Among 13 crystals that contain magnesium, which one has a Debye temperature close to 525.02 K? We accept anything within 10.00 K. Each run is a CHGNet 0.3.0 calculation in the chgnet package. For each candidate, the mean atomic mass is already known. Here it is:

```
candidate	structure	mean atomic mass (u)
MgZnW2O8	P2	49
MgCdCo4O6	Cm	39
MgCo2O3	P3m1	32
Mg2Cd3Se5	I-4m2	78
Mg2CrSeO8	Amm2	26
MgFe2O4	spinel	29
MgCd3O4	Pm-3m	53
Mg2Si	antifluorite	26
MgZnCd2O4	R3m	47
MgVO3	cubic perovskite	25
Mg5CoO6	P3m1	23
MgF2	Pbcn	21
Mg2Pd	antifluorite	52
```

Earlier results for crystals that contain magnesium show a trend. Those with a higher mean atomic mass mostly have a lower Debye temperature. We use this to guide the choice.

1. The search begins with Mg2Si. Its Debye temperature is 244.07 K.
2. That is too low. So we want a crystal whose mean atomic mass is lower. We take MgF2, with a mean atomic mass of 21 u. It gives 531.17 K.

That is close enough to the target. This crystal is the one, and it took two runs to find.